Screening of crystals that contain strontium with respect to density

The aim was to find which of 12 crystals that contain strontium has a density of 3.474 g/cm³ to within 0.200 g/cm³. Candidates were calculated one after another with the unnamed code at the PBE level.

The candidates are listed below together with their known mean atomic mass.

```
candidate           mean atomic mass (u)
Sr2TeO (R-3m)                         80
SrMo2 (Pnnm)                          93
SrPt4Ge12 (Im-3)                     102
Sr4Ta2O (P4mm)                       104
Sr3Br (P4/mmm)                        86
SrOs (P4/mmm)                        139
SrCl2 (fluorite)                      53
RbSr3AlSi3 (Pm-3m)                    57
BaSr2 (P6_3/mmc)                     104
Sr2Be (I4/mcm)                        61
BaSr2O2 (P-3m1)                       69
Sr3BiN (Pm-3m)                        97
```

The choice of the next candidate was based on earlier results for crystals that contain strontium, according to which a higher mean atomic mass is mostly accompanied by a higher density.

A value of 3.084 g/cm³ was obtained for the first candidate, RbSr3AlSi3.

Since the value fell short of the target, BaSr2O2, with a higher mean atomic mass of 69 u, was calculated next, yielding 3.563 g/cm³.

With this value, the crystal sought was found, and no further candidates were examined.